The question is which of 13 crystals that contain palladium has a mean nearest-neighbour distance of 2.7848 Å, within 0.0100 Å. The mean nearest-neighbour distance is calculated with WC in GPAW, one candidate at a time.

Known values of mean atomic mass for the candidates are as follows.

```
candidate     structure  mean atomic mass (u)
BaNaPdH3       P6_3/mmc                 44.96
Ni3Pd        Cu3Au type                 70.62
MnPd3        Cu3Au type                 93.55
Cu3Pd        Cu3Au type                 74.26
ScPdSb     half-Heusler                 91.05
MnGaPd2         Heusler                 84.38
MgPd          CsCl type                 65.36
Rb2PdBr6          Fm-3m                 84.09
AuPd3        Cu3Au type                129.06
Pd2Si             P-62m                 80.31
Zr2NiPd          P4/mmm                 86.89
K2PdBr4          P4/mmm                 72.03
PdTe2         CdI2 type                120.54
```

Within crystals that contain palladium, those with a higher mean atomic mass have mostly shown a larger mean nearest-neighbour distance in earlier results, and the selection follows this rule.

1. PdTe2 comes first and gives 2.6981 Å.
2. Since the result falls short of the target, the next choice is AuPd3, whose mean atomic mass of 129.06 u is higher. It yields 2.7906 Å.

This crystal meets the target of 2.7848 Å, so the search ends after two runs.